The task is to find the strain along [100] under uniaxial stress at which CdSn5O6 (Cm) has a volume per atom of 16.47 Å³, within 0.02 Å³. For this, calculations are made with LDA in SIESTA. The choice of settings is limited, since a run can be set up only at -1.5, -0.75, 0, +0.75 and +1.5 %.

A value of 16.73 Å³ is found in the first run, which is made at +0.75 %. A value that is too high has been obtained. As stretching a crystal usually gives it more volume, the next run is made at -0.75 %. This run yields 16.56 Å³.

By a linear estimate through the last two points, about -1.54 % would be needed. The run is therefore made at -1.5 %, the nearest available setting, and gives 16.48 Å³. The required accuracy has been reached, and the search is finished with three runs.